## Search among crystals that contain zinc for a given formation energy

A crystal with a formation energy of -2.1329 eV/atom (tolerance 0.0800 eV/atom) is sought among 15 crystals that contain zinc. Each candidate is calculated in turn, using PBE in Quantum ESPRESSO 7.5. Already available for all candidates is the mean atomic mass:

```json
[
  {"candidate": "Mg2ZnCdO4 (Pm)", "mean atomic mass (u)": 36.3},
  {"candidate": "Li4Zn4As3P (P-43m)", "mean atomic mass (u)": 45.4},
  {"candidate": "Ba3ZnP2Te (P4/mmm)", "mean atomic mass (u)": 95.3},
  {"candidate": "Mg2ZnAg3 (R-3m)", "mean atomic mass (u)": 72.9},
  {"candidate": "ZnPbH4 (P4/mmm)", "mean atomic mass (u)": 46.1},
  {"candidate": "ZnNi3C (Pm-3m)", "mean atomic mass (u)": 50.7},
  {"candidate": "Nb2ZnSe6 (P4_2/mnm)", "mean atomic mass (u)": 80.6},
  {"candidate": "Zn3GeO4 (P3m1)", "mean atomic mass (u)": 41.6},
  {"candidate": "Nb6ZnSn (Pm-3)", "mean atomic mass (u)": 92.7},
  {"candidate": "ZnCdO2 (R3m)", "mean atomic mass (u)": 52.4},
  {"candidate": "Cs2Zn3N2O (P6/mmm)", "mean atomic mass (u)": 63.2},
  {"candidate": "MgZn4O5 (Cm)", "mean atomic mass (u)": 36.6},
  {"candidate": "ZnAl3GaCdO8 (P-1)", "mean atomic mass (u)": 32.6},
  {"candidate": "Zn3Ga2GeO8 (Cm)", "mean atomic mass (u)": 38.3},
  {"candidate": "Mg2ZnPt3 (R-3m)", "mean atomic mass (u)": 116.5}
]
```

Among crystals that contain zinc, earlier results indicate that a higher mean atomic mass mostly goes with a higher formation energy. The choice of candidates was guided by this.

Starting with Cs2Zn3N2O, a formation energy of 0.0237 eV/atom is obtained. The value exceeds the target. A lower mean atomic mass is chosen, that of ZnAl3GaCdO8 (32.6 u), giving -2.1307 eV/atom. This matches the target within the tolerance, and the search ends with this crystal.